**Search over share of Hf replaced by Zr for a target volume per atom in Hf3WO8 (P-4m2)**

Calculations with LDA in VASP 6.6.1 are used to find the share of Hf replaced by Zr at which the volume per atom of Hf3WO8 (P-4m2) equals 10.33 Å³ to within 0.01 Å³. Only 0, 33.3, 66.7 and 100 % are available as settings for the runs.

The first run, at 0 %, gives 10.21 Å³. Setting 66.7 % was chosen next. The first run, at the end of the available range, had given a value below the target, which leaves only settings on one side. The run with 66.7 % gives 10.33 Å³. This agrees with the target within tolerance, which ends the search.